Locating a crystal with a chosen minimum direct gap among crystals of space group R3m

Among 9 crystals of space group R3m, we look for one with a minimum direct gap of 0.81 eV, within 0.06 eV, calculating the minimum direct gap with LDA in Quantum ESPRESSO for one candidate at a time. The crystal structures had been relaxed with r2SCAN before these calculations.

We start from the mean atomic mass, known in advance for all candidates:

```
candidate	mean atomic mass (u)
ScGe3H3O6	27.8
MgZn2S3	41.9
InSiP	58.0
Si9Ge	32.5
ScAlO3	24.0
ZnCd3Te3Se	108.0
Al3Ga2AsP4	41.9
InAlN2	42.5
Al4As3P	45.5
```

In earlier results for crystals of space group R3m, candidates with a higher mean atomic mass mostly had a smaller minimum direct gap, so we let the mean atomic mass steer the search.

The search starts with Si9Ge, which gives 1.30 eV. The value lies above the target, so we move to InAlN2, whose higher mean atomic mass of 42.5 u should help. It gives 0.83 eV. This is close enough to 0.81 eV to satisfy the tolerance, and we take this crystal as the result.